**Finding the biaxial strain in the (0001) plane that gives TaNbAg2O6 (R3) a set strain normal to the plane**

We want the biaxial strain in the (0001) plane at which the strain normal to the plane of TaNbAg2O6 (R3) reaches 3.1 %, within 0.3 %. PET-MAD-S 1.6 calculations in UPET answer this. Our data set gives results at -3, -1.5, +1.5 and +3 % only.

Run one uses −1.5 % and yields 1.5 %.

Here a crystal that is stretched in a plane usually gets thinner across it. Our result is too low, so −3 % is the sensible next step. It yields 3.1 %.

Target met: −3 % yields 3.1 %. This takes two runs.